The task: find the biaxial strain in the (001) plane at which PbS (rock salt) has a density of 6.978 g/cm³, give or take 0.020 g/cm³. Calculations with PET-MAD-S 1.6, run in UPET, will answer it. For this question, the allowed settings are 0, +1.2, +2.4 and +3.6 %. A run at any other setting is not possible.

At 0 %, the first run comes out at 7.421 g/cm³. So far the value is too high. Since stretching a crystal usually lowers its density, the next setting should lie on the side this points to, so we try +2.4 %. It gives 7.126 g/cm³.

A straight line through the last two runs reaches the target at about +3.6 %. The nearest available setting is +3.6 %, which gives 6.985 g/cm³. We are now within the tolerance, which ends the search after three runs.